This memo tracks a search through 10 crystals that contain lithium for a Young's modulus of 129.96 GPa, within 2.00 GPa. Each candidate is run separately with PET-OMat-S in UPET. From earlier calculations, the candidates have the following values of mean nearest-neighbour distance:

| candidate | structure | mean nearest-neighbour distance (Å) |
|---|---|---|
| Li2Ga2Te3Se | Fmm2 | 2.5689 |
| Li2Zn | P6/mmm | 2.6017 |
| Li6SeS2 | I4/mmm | 2.4975 |
| Li3Fe3PdO8 | R-3m | 2.0652 |
| LiBePS4 | I-4 | 2.1293 |
| Li3Cd | Fm-3m | 2.8727 |
| Li4NiHg2Sn | R3m | 2.6549 |
| LiAuI2 | R3m | 2.7956 |
| LiAu2 | CdI2 type | 2.6952 |
| Li2InPt | F-43m | 2.7627 |

Earlier work on crystals that contain lithium gives a useful rule of thumb: larger mean nearest-neighbour distance, mostly lower Young's modulus. That is what steers the next pick. For the first candidate, Li2Zn, the Young's modulus is 42.85 GPa. That is too low, so we move to a crystal with a smaller mean nearest-neighbour distance: Li3Fe3PdO8, at 2.0652 Å. It gives 130.06 GPa. So this is the one, and the search ends here.